**Finding the share of Sc replaced by Lu that gives ScAuSn (half-Heusler) a chosen lattice parameter a**

For ScAuSn (half-Heusler), the question is which share of Sc replaced by Lu brings the lattice parameter a to 6.46 Å within 0.01 Å. Calculations with PET-OMAD-S in UPET were used to find out. In practice, runs were possible at the following settings and no others: 0, 25, 50, 75 and 100 %.

A first run was made at 75 %, and the result is 6.53 Å. As the value is too high and the right direction is not yet known, the next run was at 50 %. It gives 6.50 Å. A linear estimate from the last two runs puts the target at roughly 17 %, so the next run was at 25 %, the closest setting available. It gives 6.46 Å. This is close enough to 6.46 Å to meet the tolerance, and so the search ended.